**Strain along a shortest lattice vector under uniaxial stress needed to reach a target band gap in ScBiSb2Te4Se2 (single layer)**

Using PBE in GPAW 26.7.0 with local orbitals, we determine at which strain along a shortest lattice vector under uniaxial stress the band gap of ScBiSb2Te4Se2 (single layer) comes to 0.920 eV, within 0.006 eV. For this question, results exist at -1.5, 0, +1.5 and +3 % only.

We begin at -1.5 %, where the calculation gives 0.946 eV.
The search began at one boundary of the settings, where the value proved too high. Moving to the only side left, it tries +1.5 % and finds 0.873 eV.
From the last two runs, a linear estimate places the target at roughly -0.4 %. The next run is at 0 %, the closest available setting, and yields 0.916 eV.
That result is close enough to the target of 0.920 eV, and no further runs are needed.